# Using biaxial strain in the (001) plane to adjust the strain normal to the plane of TiClO (Pmmn)

Calculations with rVV10 in VASP are used to answer one question: at which biaxial strain in the (001) plane does TiClO (Pmmn) reach a strain normal to the plane of -3.153 %, within 0.400 %? The choice is restricted. Runs are possible at -3, -1.5, +1.5 and +3 %, and not at values in between.

At +1.5 %, the starting point, the value comes out as -1.694 %. Here the result is too high. Since a crystal that is stretched in a plane usually gets thinner across it, we can tell where to look rather than guess. The next run uses +3 %, and it yields -3.177 %. We are now within the tolerance, and the search is complete. An interpolation between the runs puts the exact value of -3.153 % at about +2.98 %.